**A search over pressure for a given lattice parameter a in Ti5Te4 (I4/m)**

The aim here is a lattice parameter a of 10.1319 Å for Ti5Te4 (I4/m), accurate to 0.0100 Å, and the setting to vary is the pressure. All runs use PBE in VASP. It is worth stating the constraint explicitly: the only settings available for runs are 0, 2, 4 and 8 GPa.

Starting at 8 GPa, we find 9.9322 Å.
The value so far is too low. Since pressure usually shortens the lattice parameters, the next setting should lie on the side this indicates, and so we take 2 GPa, which gives 10.1366 Å.
With this the target of 10.1319 Å is reached within the tolerance, and the search ends after two runs.
An interpolation between the runs places exactly 10.1319 Å at roughly 2.14 GPa.